# Strain along [010] under uniaxial stress as a handle on the volume per atom of Nb2WMo2 (C2/m)

The question is at which strain along [010] under uniaxial stress the volume per atom of Nb2WMo2 (C2/m) reaches 16.82 Å³, within 0.01 Å³. I answered it with PET-MAD-S 1.6 calculations in UPET 0.3.1. Keep in mind that runs are only possible at -1.2, 0, +1.2 and +2.4 %, so the answer has to be one of those settings.

The first setting tried is 0 %, which gives 16.67 Å³. The value so far is too low. Since stretching a crystal usually gives it more volume, the next setting to try is +2.4 %, which gave 16.82 Å³. This one is inside the tolerance, which ends the search.